Which of 15 films with (11-20) faces has a minimum direct gap of 2.5 eV, within 0.1 eV? The minimum direct gap is calculated with PBEsol in Quantum ESPRESSO, one candidate at a time.

The table lists the mean nearest-neighbour distance of every candidate, taken from earlier calculations.

```
candidate,crystal structure,film,mean nearest-neighbour distance (Å)
SrMg2Bi2(11-20),P-3m1,4.8 Å,2.97
CaAlAs(11-20),P3m1,9.9 Å,2.66
La2ScAlO6(11-20),R-3,11.1 Å,2.00
GaInSbAs(11-20),R3m,8.6 Å,2.54
Y2ScAlO6(11-20),R-3,5.5 Å,1.94
AlInP2(11-20),R3m,8.0 Å,2.39
HgCdSe2(11-20),P3m1,6.5 Å,2.59
Al2O3(11-20),R-3c,7.2 Å,1.82
GaInSbN(11-20),R3m,3.9 Å,2.09
Zn3BeSeS3(11-20),R3m,9.4 Å,2.22
BaTaSbO6(11-20),P312,5.4 Å,1.98
Hg5Se2S3(11-20),R3m,4.2 Å,2.47
GePb4Te4Se(11-20),R3m,4.4 Å,2.88
LiAlO2(11-20),R-3m,8.4 Å,1.88
InGaZnO4(11-20),R3m,8.3 Å,1.94
```

For films with (11-20) faces, earlier results link a larger mean nearest-neighbour distance to a smaller minimum direct gap in most cases. Candidates are chosen with this in mind.

The search starts with HgCdSe2(11-20), which gives 1.4 eV.

The result falls short of the target. Next comes Zn3BeSeS3(11-20), whose mean nearest-neighbour distance is smaller at 2.22 Å. Result: 2.5 eV.

This crystal is the one sought, and the search stops after two runs.